Finding a crystal with a set minimum direct gap among crystals that contain aluminium

We search 13 crystals that contain aluminium for a minimum direct gap of 4.11 eV within 0.10 eV, calculating each candidate separately with RPBE in GPAW. We take the crystal structures from relaxations carried out with PBE.

The mean atomic mass is available in advance for every candidate and appears in the table below.

| candidate | mean atomic mass (u) |
|---|---|
| Al3AsP2 (Pmn2_1) | 36.30 |
| AlAs (zinc blende) | 50.95 |
| AlP (zinc blende) | 28.98 |
| Y3Al3Ga2N8 (P3m1) | 37.45 |
| LaAl2BiO6 (I-42m) | 49.78 |
| AlGaIn4P6 (Pm) | 61.82 |
| Al3GaSbAs2P (Amm2) | 56.66 |
| AlN (zinc blende) | 20.49 |
| AlInAsP (Pmm2) | 61.92 |
| Sc2AlBiO6 (R3) | 42.19 |
| AlSb (zinc blende) | 74.37 |
| Sc2AlInO6 (R3) | 32.77 |
| YScAlInO6 (R3) | 37.17 |

For crystals that contain aluminium, earlier results link a higher mean atomic mass to a smaller minimum direct gap in most cases, and the choice of the next candidate follows this trend. First, we calculate Y3Al3Ga2N8 and obtain 1.94 eV. That is too low, so the next candidate has a lower mean atomic mass: AlN, at 20.49 u. It gives 4.05 eV. The result falls within the tolerance of the target, so this crystal is the one sought, found after two runs.